# Adjusting biaxial strain in the (001) plane to reach a target mean nearest-neighbour distance for B2PN (P-4m2)

Which biaxial strain in the (001) plane gives B2PN (P-4m2) a mean nearest-neighbour distance of 1.735 Å, within 0.001 Å? Each run is a PBEsol calculation in Quantum ESPRESSO. Only the settings -1.5, -1, -0.5 and 0 % are open for runs.

First run at 0 %: 1.745 Å.

The last result is too high, and stretching a crystal usually moves its atoms apart. The next run therefore uses -1 % and gives 1.735 Å.

This meets the target within the tolerance, and no further runs are needed.